**Si7Ge3 (Cm) and the biaxial strain in the (100) plane needed for a target mean nearest-neighbour distance**

At which biaxial strain in the (100) plane does the mean nearest-neighbour distance of Si7Ge3 (Cm) reach 2.3445 Å, within 0.0020 Å? Calculations with PET-MAD-S 1.6 in UPET 0.3.1 answer this. We can compute the crystal only at -2, -1, 0, +1 and +2 %.

At +1 %, the calculation returns 2.3770 Å.

The current value is too high. It is known that stretching a crystal usually moves its atoms apart, so the search shifts to 0 % and finds 2.3681 Å.

A straight line through the last two runs reaches the target at about -2.7 %. The nearest available setting is -2 %, and it gives 2.3439 Å.

This one is within the tolerance, and the search finishes.